Finding the strain along [0001] under uniaxial stress that gives CoPtO2 (R-3m) the density of states near the Fermi level I want

The aim is to locate the strain along [0001] under uniaxial stress for which the density of states near the Fermi level of CoPtO2 (R-3m) comes to 0.195 states/eV per atom within 0.010 states/eV per atom, using WC in FLEUR. The crystal structures were relaxed beforehand with r2SCAN. Runs are only possible at -1.5, 0, +1.5 and +3 %, so the answer has to come from one of those settings.

The first run, at 0 %, gives 0.175 states/eV per atom. The result lies below the target, and a second run at +3 % is needed to see which way the value moves. It comes out at 0.279 states/eV per atom. With the target bracketed by 0 % and +3 %, a run at +1.5 % between them comes out at 0.226 states/eV per atom. Since 0 % and +1.5 % are neighbours and their results fall on either side of 0.195 states/eV per atom, there is no setting left between them to try. Neither is within the tolerance, so the best we can report is 0 % with 0.175 states/eV per atom, along with a linear estimate of about +0.6 % for where the target would be reached.